We want to find the share of As replaced by P at which the shear modulus of Al2In3As5 (Imm2) comes to 27.0 GPa, to within 0.4 GPa, using SevenNet-0 calculations in SevenNet 0.13.0. The setup allows runs at 0, 20, 60, 80 and 100 % only, and nothing in between.

At 20 %, the starting point, the result is 23.4 GPa.

Too low, and with one run we do not know in which direction to change the setting. The second run, at 0 %, gives 22.1 GPa.

Taking a straight line through the last two runs, we expect the target near 75 %. The run at 80 %, the nearest setting available, gives 29.1 GPa.

A linear estimate from the two most recent runs gives about 56 %. The nearest available setting is 60 %, which yields 27.1 GPa.

The value is within the tolerance, and we stopped the search at this point, after four runs in total.